The task was to find the share of Zr replaced by Hf at which the lattice parameter a of ZrN (rock salt) reached 4.5515 Å, within 0.0040 Å. This was answered with calculations using r2SCAN in VASP. Runs could be carried out only at 0, 25, 50, 75 and 100 %.

At 100 %, the first calculation gave 4.5116 Å. The first result, obtained at the end of the available range, was too low. Only one direction was left to search, and 75 % was tried next. It gave 4.5308 Å. The last two runs, joined by a straight line, pointed to about 48 %. The next run was therefore made at 50 %, the nearest available setting, and gave 4.5499 Å. That result was close enough to 4.5515 Å, so the search stopped after three runs.